## Finding the biaxial strain in the (100) plane that gives Zr2HfTiO8 (I-42m) a target density

The question addressed here is what biaxial strain in the (100) plane gives Zr2HfTiO8 (I-42m) a density of 6.992 g/cm³, to within 0.010 g/cm³. Each step is a calculation with PET-OMAD-S+D3(BJ), carried out in UPET 0.3.1. The available settings are limited to 0, +1, +2 and +3 %.

Starting at +1 %, the value obtained is 6.900 g/cm³. The current value is too low, and stretching a crystal usually lowers its density. The search therefore continued with 0 %, which produced 6.997 g/cm³. That lies close enough to 6.992 g/cm³, and the search stops after two runs. Between the runs, an interpolated estimate for exactly 6.992 g/cm³ is +0.05 %.